## A search of crystals that contain manganese for a given net spin moment per atom

Out of 12 crystals that contain manganese we seek one whose net spin moment per atom is 1.637 μB to within 0.040 μB, computing the net spin moment per atom for one candidate at a time with r2SCAN in VASP. The geometries come from a prior relaxation with PBE, a method other than the one used for the properties. The following values of density of states near the Fermi level come from earlier calculations on the candidates.

| candidate | structure | DOS within 0.2 eV of the Fermi level (states/eV per atom) |
|---|---|---|
| VMnBi2 | P-3m1 | 0.563 |
| MnCu3Sb2 | P4mm | 0.296 |
| MnCoNiSi | F-43m | 0.348 |
| Mn3CrGe4 | R3 | 0.436 |
| MnNiAs | half-Heusler | 0.299 |
| MnFe7 | P2/m | 0.791 |
| BaMnCoAs2 | I-4m2 | 0.557 |
| Mn2Co2N | Cmmm | 0.659 |
| YMnAs2 | P4/nmm | 0.340 |
| Mn3Fe3Sn2N2 | P-4m2 | 0.799 |
| ScMn5Sn2C2 | I4/mmm | 0.469 |
| TaMnMoP3 | R3 | 0.473 |

The choice of candidates is guided by a trend seen in earlier results for crystals that contain manganese: where the density of states near the Fermi level is higher, the net spin moment per atom is mostly larger as well. The first candidate is MnCu3Sb2, with a net spin moment per atom of 0.689 μB. The result lies below the target, which points to a higher density of states near the Fermi level. The next candidate is VMnBi2, with 0.563 states/eV per atom, and it gives 1.532 μB. The value is too low, so the search turns to a higher density of states near the Fermi level: Mn2Co2N, at 0.659 states/eV per atom, gives 1.650 μB. This value satisfies the tolerance, and the search among the crystals stops with this one.